**Which thickness of a film with (10-11) faces gives Rh (hcp) the wanted density of states near the Fermi level**

The question was at which thickness of a film with (10-11) faces the density of states near the Fermi level of Rh (hcp) reached 2.187 states/eV per atom, within 0.020 states/eV per atom. We answered it with PBE calculations in GPAW 26.7.0. Runs were possible only at 4.2, 6.2, 8.3 and 10.4 Å.

The search began at 8.3 Å, which gave 1.846 states/eV per atom. This was too low. With one run only, the direction was unknown. A run at 6.2 Å gave 1.869 states/eV per atom. The result improved but did not reach the target. At 4.2 Å, further along, we got 2.196 states/eV per atom. The target was 2.187 states/eV per atom, and this result fell within the tolerance. The search ended.